For Li7TaO6 (R3), the task is to tune the biaxial strain in the (0001) plane until the volume per atom is 9.55 Å³ to within 0.01 Å³. The calculations were done with PBE in the unnamed code. Keep in mind that runs are only possible at 0, +0.5, +1 and +1.5 %, so the answer has to be one of those settings.

First run: 0 %, giving 9.42 Å³. As the value is too low and stretching a crystal usually gives it more volume, the search shifts to +0.5 %. That run gave 9.48 Å³. From the last two runs, a linear estimate gives about +1.08 %. The next run is at +1 %, the closest setting available, and it gives 9.55 Å³. Good enough, as it's inside the tolerance, and the search ends there.

Below is the full list of runs, in the same order as they were carried out.

```
strain (%)  volume per atom (Å³)
0                           9.42
0.5                         9.48
1                           9.55
```